Using PBE+D3(BJ) in GPAW, I searched for the biaxial strain in the (0001) plane at which the calculated density of WMoSeS3 (P3m1) equals 7.163 g/cm³ to within 0.020 g/cm³. Calculations can be carried out only at the following settings: -2, -1, 0, +1 and +2 %.

The first run, at 0 %, gave 7.036 g/cm³.
It is known that stretching a crystal usually lowers its density. As my value so far was too low, I moved to -2 %, where the calculation gave 7.273 g/cm³.
From a linear estimate through the last two points, the target should lie at roughly -1.1 %. I chose -1 % as the nearest available setting, which gave 7.153 g/cm³.
This lies within the tolerance around the target of 7.163 g/cm³, so I ended the search after three runs.